# Searching crystals of space group I-4m2 that contain carbon for a target lattice parameter a

The question is which of 12 crystals of space group I-4m2 that contain carbon has a lattice parameter a of 3.57 Å, within 0.05 Å. I calculated candidates one at a time using PBEsol in the unnamed plane-wave code. The candidates, with their known mean atomic mass:

```
candidate	mean atomic mass (u)
Si2GeSnC2	45.26
TiSi4C5	22.03
TiTaNb2C4	57.83
Si4SnC5	29.11
Si5C	25.41
Hf4CN2	107.71
Nb4CN2	58.81
Ge2SnPb2C	115.06
VWC	82.26
V2Ge2SnC	62.98
NbSi4C5	26.53
TiMoC	51.94
```

The choice follows a trend seen earlier among crystals of space group I-4m2 that contain carbon, where a higher mean atomic mass mostly goes with a larger lattice parameter a.

For VWC, the first one I calculated, the lattice parameter a is 4.17 Å. Since the result is above the target, I picked TiMoC, with a lower mean atomic mass of 51.94 u. Its result is 4.23 Å. For TiMoC the value went the wrong way despite its mean atomic mass. The rule of thumb does not hold every time, and I carried on. Since the result is above the target, I picked Si5C, with a lower mean atomic mass of 25.41 u. Its result is 3.57 Å. That is close enough to 3.57 Å, so the search ends with this crystal.